My aim was to find the biaxial strain in the (001) plane for which the mean nearest-neighbour distance of Cd2TeSe (P-4m2) comes to 2.716 Å with an accuracy of 0.001 Å. I did this with PW91 in Quantum ESPRESSO. Only -4.5, -3, -1.5 and 0 % could be used as settings in my runs.

I began with a run at 0 %, which gave 2.745 Å. Because stretching a crystal usually moves its atoms apart, and my value was too high, I tried -3 % next and obtained 2.725 Å. From a linear estimate based on the last two runs, the target should be at about -4.3 %. I ran the closest available setting, -4.5 %, and got 2.716 Å. The result is within the tolerance, which ended the search after three runs.